In this example we had 10 crystals that contain cadmium and wanted to find one with a formation energy of −2.61 eV/atom, within 0.08 eV/atom. We calculated the formation energy with LDA in the unnamed plane-wave code, one candidate at a time.

To guide the search, we used the mean atomic mass, which was already known for all candidates. The table below gives it.

```
candidate   structure  mean atomic mass (u)
Cd2Au          I4/mcm                   141
Be5CdO6            Cm                    21
YNbCd2O6        Fm-3m                    50
CdPbTe2          R-3m                   144
CdAuSb         P4/nmm                   144
Cs2CdPbBr6       Pmm2                   106
Mg3AlCd3           Cm                    62
MgCdTe2         I-42d                    98
CdSnTe2          R-3m                   122
HfIn2CdO6       P-6m2                    62
```

Among crystals that contain cadmium, a higher mean atomic mass had mostly gone together with a higher formation energy in earlier results. This pattern helped us decide which candidate to try. As the first candidate we took HfIn2CdO6. The result was −2.05 eV/atom. Too high. We moved to a crystal with a lower mean atomic mass and chose YNbCd2O6, at 50 u. Its result was −2.13 eV/atom. The result was above the target. We therefore picked Be5CdO6, with a lower mean atomic mass of 21 u, and got −2.62 eV/atom. That was close enough, and we had found the crystal we were after.